Among 10 crystals that contain boron, we look for one with an isotopically pure lattice thermal conductivity at 300 K of 362.1 W/(m K), within 10.0 W/(m K), calculating the isotopically pure lattice thermal conductivity at 300 K with PBEsol in VASP for one candidate at a time. Earlier calculations give the Debye temperature for every candidate, as summarised in the following table.

| candidate | structure | elastic Debye temperature (K) |
|---|---|---|
| BNO4 | I-4 | 925 |
| ScBO3 | R-3c | 746 |
| B2SbAs | P-4m2 | 549 |
| Al2BSbP2 | P3m1 | 478 |
| B4Sb3P | P-43m | 536 |
| MgSnB2O6 | R-3 | 674 |
| LiGeBSe4 | I-4 | 236 |
| BAs | wurtzite | 682 |
| AlBSbAs | R3m | 405 |
| BAsO4 | I-4 | 489 |

Earlier work on crystals that contain boron shows that their Debye temperature and isotopically pure lattice thermal conductivity at 300 K mostly rise together: a higher Debye temperature tends to mean a higher isotopically pure lattice thermal conductivity at 300 K. This informs our choice.

1. For AlBSbAs, the first candidate, we obtain 7.2 W/(m K).
2. Being below the target, this calls for a candidate with a higher Debye temperature. BAs, at 682 K, gives 1028.0 W/(m K).
3. Following a straight line through the previous two results, the target lies at a Debye temperature of about 501 K. We therefore take BAsO4, whose Debye temperature of 489 K is closest among the rest, and obtain 35.5 W/(m K).
4. A linear estimate from the two latest results points to a Debye temperature around 553 K, and B2SbAs (549 K) is the nearest candidate still left. It gives 357.2 W/(m K).

This meets the target of 362.1 W/(m K) within the tolerance, so the search ends with this crystal.